The aim here is to find the thickness of a film with (110) faces for which AlP (zinc blende) has an electron affinity of 4.741 eV, to within 0.020 eV. Calculations were carried out with GPAW at the PBE+D3(BJ) level. All calculations used structures that had been relaxed beforehand with PBEsol. Runs are available at 5.8, 9.7, 13.6 and 17.4 Å and at no other settings.

A calculation at 5.8 Å gives a value of 5.188 eV. Since the first run was made at an extreme setting and the value obtained was too high, the remaining settings all lie on one side. Of these, 13.6 Å is the next, and it gives 4.683 eV. The results at 5.8 Å and 13.6 Å enclose the target. A run at the intermediate setting 9.7 Å gives 4.729 eV. This lies within the tolerance, and the search ends here.

All runs described above are summarised below, in the order in which they were performed.

| thickness (Å) | electron affinity (eV) |
|---|---|
| 5.8 | 5.188 |
| 13.6 | 4.683 |
| 9.7 | 4.729 |